Calculations with r2SCAN in the unnamed plane-wave code are performed on one candidate at a time to find which of 10 crystals that contain indium has a formation energy of −0.26 eV/atom, within 0.04 eV/atom.

Each candidate's mean atomic mass, already known, is given in the table below.

```json
[
  {"candidate": "GaIn4Sb2P3", "structure": "Imm2", "mean atomic mass (u)": 87},
  {"candidate": "Al3Ga2InAs6", "structure": "Cm", "mean atomic mass (u)": 65},
  {"candidate": "GaIn4N5", "structure": "R-3m", "mean atomic mass (u)": 60},
  {"candidate": "In4NiAu", "structure": "P4/mmm", "mean atomic mass (u)": 119},
  {"candidate": "LiInO", "structure": "C2/m", "mean atomic mass (u)": 46},
  {"candidate": "In5AsP2N2", "structure": "Cm", "mean atomic mass (u)": 74},
  {"candidate": "AlIn3N4", "structure": "R-3m", "mean atomic mass (u)": 53},
  {"candidate": "Al2GaInN4", "structure": "P1", "mean atomic mass (u)": 37},
  {"candidate": "YIn3N4", "structure": "Cmmm", "mean atomic mass (u)": 61},
  {"candidate": "Sc3Ga2InN6", "structure": "Cm", "mean atomic mass (u)": 39}
]
```

In earlier results for crystals that contain indium, crystals with a higher mean atomic mass were mostly found to have a higher formation energy, and this was taken into account in choosing the next candidate.

1. The first crystal examined is LiInO, and its formation energy is −1.17 eV/atom.
2. The value is too low, and In4NiAu, having a higher mean atomic mass of 119 u, is therefore examined. It gives −0.25 eV/atom.

This crystal is therefore the one that was sought, and the search was concluded after two runs.